The question is at what pressure the density of SrRuO3 (cubic perovskite) equals 6.888 g/cm³, give or take 0.020 g/cm³. Each run is a PBEsol calculation in Quantum ESPRESSO. Keep in mind that runs are restricted to 0, 2.5, 5 and 10 GPa.

The search begins at 0 GPa, with a result of 6.580 g/cm³.

The value so far is too low. Since pressure raises the density, the next setting to try is 2.5 GPa. It gives 6.664 g/cm³.

The last two runs, joined by a straight line, point to about 9.2 GPa. So the next run is at 10 GPa, the nearest setting available, and it gives 6.896 g/cm³.

Close enough to the target of 6.888 g/cm³. The search ends after three runs.